# Tuning the band gap of SrTe (rock salt) through the pressure

We look for the pressure that brings the band gap of SrTe (rock salt) to 1.516 eV (tolerance 0.010 eV), calculating with PBE in FLEUR. The structures come from an earlier relaxation with PBEsol. The available settings are 0, 1, 2 and 4 GPa, and no others.

At 0 GPa, the result is 1.663 eV.

Too high on the first run, at the edge of the range. Only one direction is left to search. With 2 GPa, the result is 1.520 eV.

This meets the target, and we stop.